The question was at which biaxial strain in the (0001) plane the strain normal to the plane of Hf2CN (R-3m) would come to 0.67 %, with a tolerance of 0.06 %. Calculations with MACE-MPA-0 in MACE 0.3.16 were used to answer it. Runs were limited to -1, -0.5, +0.5 and +1 %, and the answer was sought among these settings only.

The search began with a run at +0.5 % and a result of −0.31 %. The result was too low, and it is known that a crystal that is stretched in a plane usually gets thinner across it. The search therefore moved to −1 %, which gave 0.64 %. The value fell within the tolerance around the target of 0.67 %, which ended the search.